The question here is at which pressure the density of VSe2 (CdI2 type) comes within 0.010 g/cm³ of 5.626 g/cm³. I answered it with rVV10 calculations in the unnamed plane-wave code. Calculations are possible at 0, 0.5, 1 and 1.5 GPa only, and at no other setting.

At 0 GPa, the first run gives 5.559 g/cm³. The current value is too low. From physics, pressure raises the density. The next setting is therefore 1 GPa, and there the value is 5.699 g/cm³. A straight line through the two latest runs points to about 0.48 GPa. The nearest available setting is 0.5 GPa, where I obtained 5.632 g/cm³. I accepted this value, since it lies within the tolerance, and made no further runs.